# Tuning the mean nearest-neighbour distance of AlAg (WC type) by biaxial strain in the (0001) plane

Search for the biaxial strain in the (0001) plane that brings the mean nearest-neighbour distance of AlAg (WC type) to 2.7989 Å, within 0.0010 Å, using SevenNet-0 calculations in SevenNet. The available settings are -2, -1, 0, +1 and +2 %. No runs are possible between or beyond them.

At 0 % the result is 2.7906 Å. Too low so far, and one run does not show which way to move. Second run at +1 %: 2.7840 Å. The last two runs, joined by a straight line, meet the target at roughly −1.3 %. Using −1 %, the nearest available, gives 2.7987 Å. This is close enough to 2.7989 Å, so the search ends here, after three runs.